This search looks for the biaxial strain in the (0001) plane that brings the in-plane stress of MgCd2O3 (P-3m1) to 4.10 GPa. A deviation of up to 0.40 GPa is accepted. All runs use MACE-MPA-0 in MACE 0.3.16. Calculations could be carried out at -2, -1, +1 and +2 % and at no other settings.

A first calculation at -1 % returns -2.30 GPa. The value obtained so far is too low. Since more stretching needs more tensile stress, the search moves to +1 %. This run gives 2.14 GPa.

Fitting a straight line to the last two runs points to about +1.9 %. We take +2 % as the nearest option. The result is 4.18 GPa. The tolerance is met, and the search stops after three runs.